**A screen of crystals that contain magnesium by formation energy**

In this part we want to find which of 10 crystals that contain magnesium has a formation energy of -0.856 eV/atom, within 0.050 eV/atom. The formation energy is calculated for one candidate at a time with PBEsol in GPAW. The table below lists the mean atomic mass of each candidate, which we already know.

| candidate | mean atomic mass (u) |
|---|---|
| MgCu4O5 (I-4) | 36 |
| MgCdTe2 (I-42d) | 98 |
| MgCrO2 (P4/mmm) | 27 |
| CaMgCl4 (P4/mmm) | 34 |
| MgZnCu2O4 (P3m1) | 35 |
| MgZnPbS3 (P3m1) | 66 |
| MgZn2S3 (I-4m2) | 42 |
| MgAs2O6 (P-42_1m) | 30 |
| MgZnHgTe3 (Imm2) | 112 |
| Li2Mg3Au (P-3m1) | 47 |

Previous results for crystals that contain magnesium suggest that the mean atomic mass and the formation energy tend to rise together: a higher mean atomic mass mostly means a higher formation energy. We let this guide our choice.

The first candidate is CaMgCl4, and its formation energy comes out as -2.030 eV/atom. This is too low, so next we tried a crystal with a higher mean atomic mass: MgCdTe2, whose mean atomic mass is 98 u. It gives -0.597 eV/atom. The value is above the target, so we picked MgZnPbS3, which has a lower mean atomic mass (66 u). Its result is -0.820 eV/atom. So this is the crystal we were looking for.